**Setting the mean nearest-neighbour distance of MoN (NiAs type) by adjusting the strain along [0001] under uniaxial stress**

Aim: find the strain along [0001] under uniaxial stress at which MoN (NiAs type) has a mean nearest-neighbour distance of 2.152 Å, within 0.001 Å, using PET-OMAD-S in UPET. The only available settings are -4.5, -3, -1.5 and 0 %.

First run at -4.5 %: 2.137 Å. The current result is too low. This points to -3 %, because stretching a crystal usually moves its atoms apart, and the run at -3 % gives 2.144 Å. The linear estimate from the last two runs is about -1.3 %, so the next run is at -1.5 %, the nearest setting: 2.151 Å. With this result inside the tolerance, the search is complete.